## Searching films with (0001) faces for a given work function

Let's find a crystal among 12 films with (0001) faces whose work function is 4.1 eV, within 0.1 eV. We run VASP with r2SCAN on one candidate at a time. We start from what earlier calculations tell us about the mean nearest-neighbour distance of each candidate:

| candidate | crystal structure | film | mean nearest-neighbour distance (Å) |
|---|---|---|---|
| LuAl3(0001) | P6_3/mmc | 4.6 Å | 2.72 |
| Hf(0001) | hcp | 12.5 Å | 3.03 |
| GaAs(0001) | R-3m | 13.3 Å | 2.45 |
| B(0001) | R-3m | 4.2 Å | 1.70 |
| Ni3Sn(0001) | P6_3/mmc | 4.2 Å | 2.47 |
| Zr3C2(0001) | R-3c | 8.0 Å | 2.26 |
| NbSi2(0001) | P6_222 | 6.6 Å | 2.58 |
| In3Ag2(0001) | P-3m1 | 11.7 Å | 2.89 |
| LiSc(0001) | – | 10 Å, Sc at the surface | 3.05 |
| NbMo3(0001) | R-3m | 3.7 Å | 2.46 |
| Ti3N2(0001) | R-3c | 9.5 Å | 2.01 |
| Zr(0001) | P6/mmm | 11.4 Å | 2.99 |

We can use a trend from earlier results: among films with (0001) faces, when the mean nearest-neighbour distance goes up, the work function mostly goes down. So when the work function should be smaller, we pick a candidate whose mean nearest-neighbour distance is larger.

The first candidate is NbMo3(0001), which gives 3.8 eV. This is below the target. The next crystal is Zr3C2(0001), whose mean nearest-neighbour distance of 2.26 Å is smaller. It gives 4.6 eV. Linearly, the last two results point to a mean nearest-neighbour distance near 2.38 Å. The closest candidate still open is GaAs(0001) at 2.45 Å, which gives 4.1 eV. So this crystal is the one we wanted, and we are done.